## On the pressure required for a given minimum direct gap of Kr (fcc)

This section seeks the pressure that brings the minimum direct gap of Kr (fcc) to 9.79 eV within 0.03 eV, using a series of HISS calculations in the unnamed plane-wave code. The structures used here are those obtained from a previous relaxation with HSE06+D3. The set of settings at which calculations were possible is limited to 0, 2, 4, 6 and 8 GPa.

The search begins at 0 GPa, where the value obtained is 9.28 eV. A value that is too low at an extreme setting leaves only one direction open. Accordingly, 4 GPa was examined next, and it gave 9.63 eV. Drawing a straight line through the two most recent results suggests about 5.8 GPa. The run is therefore made at 6 GPa, the nearest available setting, and yields 9.77 eV. The target is thus reached within the tolerance, and the search ends here.

A summary of all runs, in the sequence in which they were made, is provided below.

| pressure (GPa) | minimum direct gap (eV) |
|---|---|
| 0 | 9.28 |
| 4 | 9.63 |
| 6 | 9.77 |